# A target maximum zone-centre phonon frequency without LO shift among crystals of space group P4/mmm

We have 11 crystals of space group P4/mmm and want the one whose maximum zone-centre phonon frequency without LO shift is 293.3 cm⁻¹, give or take 10.0 cm⁻¹. Using PET-OMat-S in UPET, we compute the maximum zone-centre phonon frequency without LO shift candidate by candidate. Here is the volume per atom for each candidate, taken from earlier calculations.

| candidate | volume per atom (Å³) |
|---|---|
| LiCdCu6 | 12.97 |
| La6AlPb | 31.93 |
| TaNbC2 | 11.33 |
| Mn2PdRh | 14.67 |
| Fe5Co3Ni2 | 11.44 |
| MgCuPCl | 17.65 |
| Al7Cu2Ru5 | 13.49 |
| VCoSi2 | 11.83 |
| MnNi5Pt6 | 13.26 |
| ZrTi3Nb2N6 | 10.59 |
| SrRuNO2 | 12.43 |

We can use a trend from earlier results. For crystals of space group P4/mmm, the maximum zone-centre phonon frequency without LO shift is mostly lower where the volume per atom is larger. The first candidate is LiCdCu6, and its maximum zone-centre phonon frequency without LO shift comes out as 423.7 cm⁻¹. Since the result is above the target, we pick MgCuPCl, with a larger volume per atom of 17.65 Å³. Result: 358.8 cm⁻¹. Above the target, so we choose La6AlPb, whose volume per atom of 31.93 Å³ is larger, and obtain 162.6 cm⁻¹. Let's close this search. Our rule and the runs so far tell us the right crystal should sit between 17.65 Å³ and 31.93 Å³ in volume per atom. There is no remaining candidate in that interval. Of everything we computed, MgCuPCl came closest, with 358.8 cm⁻¹.